Using VASP with PBEsol, 15 crystals that contain tantalum are screened one at a time for a refractive index of 2.290, within 0.030.

From earlier calculations, the band gap of each candidate is:

```
candidate              band gap (eV)
LiTa2AgO6 (R32)                1.907
TaNbGa2O8 (P2)                 3.219
K3TaO8 (I-42m)                 3.159
TaIrSi (half-Heusler)          0.756
SrTaSbO6 (F-43m)               2.896
Sr2TaAlO6 (Fm-3m)              3.586
KLiTaNbO6 (F-43m)              1.848
Ba2TaGaO6 (Fm-3m)              3.942
YTaO4 (Cmmm)                   2.680
KNaTa2O6 (Amm2)                2.156
ScTaO4 (P2_1)                  3.116
Li2TaSbO6 (R3)                 3.116
ScTaSn2O6 (Fm-3m)              1.775
NaTaO3 (Fd-3m)                 2.747
Rb2TaNbO6 (Fm-3m)              1.693
```

For crystals that contain tantalum, earlier results link a larger band gap to a lower refractive index in most cases. The choice of candidates follows that trend. First up is Sr2TaAlO6, at 2.099. Too low. Moving to a smaller band gap, the next candidate is TaNbGa2O8 (3.219 eV), which gives 2.299. That matches the target of 2.290, and the search ends after two runs.